Calculations at the PBEsol level in Quantum ESPRESSO are used here to find at which biaxial strain in the (0001) plane the density of HfNbO4 (R-3m) equals 9.113 g/cm³, within 0.010 g/cm³. Runs are possible only at the following settings: -3, -2, -1 and 0 %.

The search begins at -1 %, which gives 9.048 g/cm³. So far the result is too low. It is known that stretching a crystal usually lowers its density. Following this, the search moves to -3 % and obtains 9.186 g/cm³. Next, -2 % is chosen as the setting nearest to -1.9 %, where a straight line through the last two runs meets the target. It gives 9.116 g/cm³. Being within the tolerance, this result concludes the search.